### Search over thickness of a film with (001) faces for a given minimum direct gap of KNaTe (Pnma)

Aim: find the thickness of a film with (001) faces at which the minimum direct gap of KNaTe (Pnma) reaches 2.48 eV, within 0.01 eV. Calculations with HSE06@PBE in GPAW 26.7.0 answer this. The crystal structures were relaxed beforehand with r2SCAN, a different method. The available settings are 4.6, 9.2, 13.9 and 18.5 Å. No other setting can be run.

At 18.5 Å, the first run gives 2.57 eV. The first run used a setting at one end of the range. Its value was too high. Only settings on one side remain. The next run uses 13.9 Å. It gives 2.54 eV. Not far enough yet. Going further, to 9.2 Å, gives 2.51 eV. The value moved toward the target but did not reach it. So the run at 4.6 Å goes further. It gives 2.48 eV. This lies within the tolerance. The search is complete after four runs.